Crystals of two elements screened for a given density

We searched 12 crystals of two elements for one with a density of 1.77 g/cm³, within 0.30 g/cm³, calculating the density of each candidate in turn with PBE in VASP.

Before the search, the mean atomic mass of every candidate was already known. The values are listed here.

```
candidate          mean atomic mass (u)
VO2 (P2_1/c)                       27.6
AgAs (rock salt)                   91.4
Ge3P2 (P-3m1)                      56.0
CuH2 (P4_2/mcm)                    21.9
Bi3Br4 (P6/mmm)                   135.2
Li7Sb (Fm-3m)                      21.3
RuB3 (Cu3Au type)                  33.4
Li3C4 (P-6m2)                       9.8
Ta4Rh (Pm-3m)                     165.3
PdGe (P4/mmm)                      89.5
Zn3Bi2 (R-3m)                     122.8
BeBr3 (I4/mmm)                     62.2
```

Earlier results for crystals of two elements showed that those with a higher mean atomic mass mostly had a higher density, and this guided the choice of candidates. We started with Bi3Br4, which gave 7.33 g/cm³. Since the value was too high, the next candidate had a lower mean atomic mass. This was Ge3P2, with a mean atomic mass of 56.0 u, and it gave 4.78 g/cm³. With the result too high, we chose Li3C4, whose mean atomic mass of 9.8 u was lower. Its calculation gave 1.20 g/cm³. Drawing a straight line through the last two results gave a mean atomic mass of about 17.2 u for the target. We chose Li7Sb, whose mean atomic mass of 21.3 u was nearest among those left, and obtained 1.88 g/cm³. With this result close enough to 1.77 g/cm³, the search among the crystals was complete.